**Matching a wanted density of states near the Fermi level among crystals of space group P-4m2**

We search 13 crystals of space group P-4m2 for a density of states near the Fermi level of 0.62 states/eV per atom, allowing a deviation of 0.02 states/eV per atom. The calculations, one candidate at a time, use HSE06 in the unnamed code. All calculations start from structures that were relaxed with r2SCAN in a previous step. The mean atomic mass of every candidate is known in advance and is given in the following table.

| candidate | mean atomic mass (u) |
|---|---|
| TaPt2Mo5 | 131.4 |
| Al2RuMo5 | 79.3 |
| Zr2CuSb3 | 101.9 |
| Zr2PdSb3 | 109.0 |
| TaIr2Mo5 | 130.6 |
| NbIr2Mo5 | 119.6 |
| NbPt2Mo5 | 120.4 |
| TiIr2Mo5 | 114.0 |
| Zr2GaSb3 | 102.9 |
| Ti2Al2Cu2PdPt | 72.3 |
| Al2WMo5 | 89.7 |
| Zr2AlSb3 | 95.8 |
| TiPt2Mo5 | 114.7 |

Earlier results for crystals of space group P-4m2 show that those with a higher mean atomic mass mostly have a higher density of states near the Fermi level, and we use this to guide the choice of candidates.

Our first choice is TiPt2Mo5. Its density of states near the Fermi level is 0.79 states/eV per atom. Because the value is above the target, we look for a lower mean atomic mass and take Zr2CuSb3 (101.9 u). Its result is 0.31 states/eV per atom. From the last two results, a linear estimate gives a mean atomic mass of roughly 110.2 u. Among the candidates left, Zr2PdSb3 is nearest with 109.0 u. The result is 0.39 states/eV per atom. Because the value is below the target, we look for a higher mean atomic mass and take TiIr2Mo5 (114.0 u). Its result is 0.63 states/eV per atom. That makes this crystal the one sought, and no further candidates need to be checked.